Question: which of 12 crystals that contain indium has a mean nearest-neighbour distance of 2.8905 Å, within 0.0300 Å? We calculate the mean nearest-neighbour distance with MACE-MPA-0 in MACE 0.3.16, one candidate at a time.

The table lists the known mean atomic mass of each candidate.

| candidate | structure | mean atomic mass (u) |
|---|---|---|
| In8AgAu | C222 | 122.3 |
| InN | zinc blende | 64.4 |
| InAgO | Cmme | 79.6 |
| TaInPb2O6 | P4/mmm | 80.6 |
| In4SbP3 | I-42m | 84.2 |
| InAlN2 | P-4m2 | 42.5 |
| Y3Sc2InN6 | C2/m | 46.3 |
| VInO3 | R3c | 42.8 |
| Ga5InAs6 | Cm | 76.1 |
| GaInAg2TeSe3 | P1 | 95.6 |
| InAgHg2Se4 | Cm | 117.5 |
| ScAlGaIn3N6 | Cm | 47.5 |

The choice is guided by earlier results for crystals that contain indium, in which a higher mean atomic mass mostly meant a larger mean nearest-neighbour distance.

We start with Ga5InAs6, which gives 2.4987 Å.

The result is below the target, so we move to a higher mean atomic mass. InAgHg2Se4 has 117.5 u and gives 2.6512 Å.

Too low, so we go to a higher mean atomic mass: In8AgAu (122.3 u), which gives 2.8864 Å.

This is the crystal that was sought, with a value matching 2.8905 Å.